The question here is at which strain along [010] under uniaxial stress the minimum optical phonon frequency of TaW (Cmmm) reaches 129.3 cm⁻¹, within 0.5 cm⁻¹. We'll answer it with PBEsol calculations in VASP. Keep in mind that the choices are -4.5, -3, -1.5 and 0 %. We can't do a run at any other setting.

Our first run is at 0 %, and it comes out at 139.8 cm⁻¹. Too high on the first try, and that was at the end of the range, so there is nothing further in that direction. We go to -3 %, which comes out at 132.5 cm⁻¹. A straight line through the last two runs hits the target at about -4.3 %. The nearest setting we can use is -4.5 %, which gives 129.4 cm⁻¹. That's within the tolerance of the target, so we can stop here.